**The share of In replaced by Al at which GaInAs2 (P-4m2) reaches a target transverse speed of sound**

We search for the share of In replaced by Al that sets the transverse speed of sound of GaInAs2 (P-4m2) to 2.114 km/s within 0.040 km/s. Each run uses MACE-MPA-0+D3(BJ) in MACE. Calculations are available only at 0, 33.3, 66.7 and 100 %.

The first run, at 100 %, gives 2.821 km/s. A value that is too high results from the first, extreme setting. Only the settings on one side stay in play. 66.7 % follows and gives 2.533 km/s. Fitting a straight line to the last two points gives roughly 18 %. The nearest setting we can use is 33.3 %. It returns 2.275 km/s. The last two runs define a straight line. This line meets the target at about 12 %. We use 0 %, the nearest available setting, and obtain 2.113 km/s. With this result inside the tolerance, the search stops.